Finding the share of Sc replaced by Hf that gives Sc2AlGa (Cmmm) a chosen lattice parameter c

Which share of Sc replaced by Hf gives Sc2AlGa (Cmmm) a lattice parameter c of 3.04 Å, within 0.01 Å? To find out, we calculate the lattice parameter c with MACE-MPA-0 in MACE 0.3.16 at several settings. We can carry out runs at 0, 25, 50, 75 and 100 % and at no other settings.

The search opens with a run at 0 %, which gives 3.11 Å. Starting at an end of the range gave a value that was too high. That leaves a single direction to search in, and the next choice is 50 %. It yields 3.04 Å. The search is finished, since this value is close enough to 3.04 Å. It took two runs.